# The formation energy of crystals that contain titanium: a search for a given value

Among 12 crystals that contain titanium, a crystal with a formation energy of -3.0894 eV/atom, within 0.1000 eV/atom, was sought. Candidates were calculated one after another with PBEsol in the unnamed code.

Values of the mean nearest-neighbour distance for all candidates came from earlier calculations and are shown below.

```
candidate              mean nearest-neighbour distance (Å)
Mg2ZrTi3O10 (Cm)                                    1.9145
TiIn (Pmma)                                         2.8702
TiTaC (Imma)                                        2.1098
ZrTi2VN4 (C2/m)                                     2.0666
TiNbMo2N4 (P3m1)                                    2.1389
Sr3ZrTiRuO9 (P3m1)                                  2.1179
TiTaC2 (P4/mmm)                                     2.1845
HfTiC (Cmmm)                                        2.1600
HfTi2NbO8 (Cm)                                      1.9067
TiMoN (C2)                                          2.0426
TiZn2Ni2SiO8 (Imm2)                                 1.8278
Sr2Ti2As2OF2 (I4/mmm)                               2.3524
```

Among crystals that contain titanium, earlier results had shown that a larger mean nearest-neighbour distance was mostly accompanied by a higher formation energy. I used this to choose the next candidate.

For the first candidate, TiMoN, the calculation gave a formation energy of -0.9621 eV/atom.

Since the result was too high, the next candidate was chosen with a smaller mean nearest-neighbour distance. This was HfTi2NbO8 (1.9067 Å), which gave -3.0780 eV/atom.

It was thus the crystal the search had aimed at, and no further candidates were examined.